At what biaxial strain in the (0001) plane does the mean nearest-neighbour distance of Ca7La (P-6m2) reach 3.8037 Å, to within 0.0070 Å? We answer this with calculations using r2SCAN in GPAW 26.7.0. The settings at which a run can be made are -3, -2, -1 and 0 %, and none besides.

The first run, at 0 %, gives 3.8897 Å. As the current value is too high and stretching a crystal usually moves its atoms apart, the search moves to -2 %. This gives 3.8199 Å. Since the last step helped without reaching the target, we carry on to -3 % and find 3.7835 Å. The neighbouring settings -3 % and -2 % give results on either side of the target of 3.8037 Å, and neither is within the tolerance. Of the two, -2 % comes closer, with 3.8199 Å. If the result varied linearly between them, the target would be reached at about -2.4 %.